Which of these 11 crystals of two elements has a band gap of 1.079 eV, within 0.100 eV? I answered this with r2SCAN+D3(BJ) calculations in GPAW 26.7.0, one candidate after another.

The mean nearest-neighbour distance of each candidate is known from earlier calculations:

```
candidate         mean nearest-neighbour distance (Å)
PdSe2 (Pnnm)                                     2.45
SnS2 (CdI2 type)                                 2.57
TeI (Aea2)                                       2.88
BN (NiAs type)                                   1.75
MgO (wurtzite)                                   1.97
HgI (wurtzite)                                   2.96
SnP (R-3m)                                       2.53
Ge3N4 (P6_3/m)                                   1.83
LiPb (CsCl type)                                 3.04
GaSe (R-3m)                                      2.44
MoS2 (P6_3/mmc)                                  2.40
```

Among crystals of two elements, a larger mean nearest-neighbour distance has mostly gone with a smaller band gap in earlier results, so I let that guide which candidate to try. My first calculation is for MgO. The result is 4.253 eV. The result is too high. Next is LiPb, whose mean nearest-neighbour distance is larger at 3.04 Å, and it gives 0.000 eV. The last two results define a straight line that reaches the target at a mean nearest-neighbour distance of about 2.77 Å. Of the candidates not yet calculated, TeI (2.88 Å) is closest, and its result is 1.057 eV. So this is the one, found after three runs.